We search 13 films with (110) faces that contain sulfur for an ionisation energy of 4.82 eV, within 0.06 eV, calculating one candidate at a time with PBEsol in VASP 6.6.1. For each candidate, the mean nearest-neighbour distance from earlier calculations is given in the table.

| candidate | crystal structure | film | mean nearest-neighbour distance (Å) |
|---|---|---|---|
| Hg5Te2S3(110) | – | 10 Å, Te at the surface | 2.5492 |
| Zn3Se2S(110) | – | 12 Å, S at the surface | 2.3554 |
| Sb2AsS2(110) | C2/m | 7.3 Å | 2.4740 |
| HfSnS4(110) | Imma | 10.3 Å | 2.4442 |
| RuS2(110) | Pa-3 | 7.9 Å | 2.2025 |
| Pb2TeS(110) | P4/mmm | 12.6 Å | 2.8883 |
| RbInS2(110) | I-42d | 7.8 Å | 2.6010 |
| Sn2SeS(110) | – | 8 Å, S at the surface | 2.7102 |
| MgCdS2(110) | P4/mmm | 10.6 Å | 2.5950 |
| BaSrS2(110) | – | 8 Å, Ba at the surface | 2.9413 |
| SrS(110) | – | 8 Å, Sr at the surface | 2.8638 |
| SnSeS(110) | Imma | 10.6 Å | 2.5663 |
| PbSnS2(110) | P4/mmm | 11.8 Å | 2.6333 |

The choice is guided by earlier results for films with (110) faces that contain sulfur, in which a larger mean nearest-neighbour distance mostly coincides with a lower ionisation energy.

1. A first calculation for Sb2AsS2(110) gives 5.23 eV.
2. This is too high, so a crystal with a larger mean nearest-neighbour distance is next: MgCdS2(110), with a mean nearest-neighbour distance of 2.5950 Å. It gives 4.90 eV.
3. A linear estimate from the last two results places the target near a mean nearest-neighbour distance of 2.6243 Å. The closest remaining candidate is PbSnS2(110), at 2.6333 Å, with 4.24 eV.
4. This lies below the target. With its smaller mean nearest-neighbour distance of 2.6010 Å, RbInS2(110) is calculated next and gives 4.83 eV.

With a result inside the tolerance, this is the crystal sought, found after four runs.